We search for the strain along [100] under uniaxial stress that brings the uniaxial stress of Si2GeO6 (C222) to −1.11 GPa. The tolerance is 0.20 GPa. All runs use MACE-MPA-0 in MACE 0.3.16. The settings available for runs are -1.6, -0.8, +0.8 and +1.6 %, and no others.

We start at +0.8 %. The result is 1.02 GPa. The current value is too high. The next setting follows from physics, because more stretching needs more tensile stress. We choose −1.6 %. It yields −1.98 GPa. A straight line through the two latest points suggests −0.90 %. Running at −0.8 %, as close as the settings allow, gives −1.00 GPa. This result meets the target. The search stops after three runs.